Task: find which of 11 crystals of four elements has a volume per atom of 15.5 Å³, within 0.6 Å³. Volume per atom is calculated one candidate at a time with PBEsol in GPAW. Candidates and their mean atomic mass, known beforehand:

| candidate | structure | mean atomic mass (u) |
|---|---|---|
| CsPbIBr2 | Imma | 125.4 |
| Ge4PbTe3Se2 | Cm | 103.8 |
| CaY2CrO6 | R-3 | 36.6 |
| Si2GeSnO8 | P-4m2 | 31.3 |
| Mg3Ag2P2S | P4/mmm | 47.8 |
| MgZn2CdO4 | Pm | 41.4 |
| GeBi2Te2S2 | I-4m2 | 115.7 |
| Zr3GaMo3Sn | R3 | 93.7 |
| Zr2NbRu3Si3 | Amm2 | 73.6 |
| Al4As3PO16 | I-4 | 25.8 |
| Cs4MnNi3F12 | R-3m | 49.5 |

In earlier results for crystals of four elements, the mean atomic mass and the volume per atom mostly rise together. A candidate with a higher mean atomic mass is therefore expected to have a larger volume per atom. First run: MgZn2CdO4, giving 12.8 Å³. Cs4MnNi3F12 follows, chosen for its higher mean atomic mass of 49.5 u. Result: 15.9 Å³. This is close enough to 15.5 Å³. The crystal sought has been found after two runs.